The aim here is to find the share of Br replaced by I at which CsPbBr3 (Pnma) has a mean nearest-neighbour distance of 3.3002 Å, within 0.0100 Å. The mean nearest-neighbour distance was calculated with HSE06 in VASP. The setting can take only the values 0, 33.3, 50, 75 and 100 %, and no other values were available for the calculations.

A first run at 100 % gives 3.3396 Å. Because the first run was made at an extreme setting and its value came out too high, the search can move in one direction only. With 50 %, the result is 3.2339 Å. The linear estimate based on the last two runs is about 81 %. At 75 %, the nearest setting available, the result is 3.2938 Å. This meets the target of 3.3002 Å: the run at 75 % gives 3.2938 Å. The search needed three runs.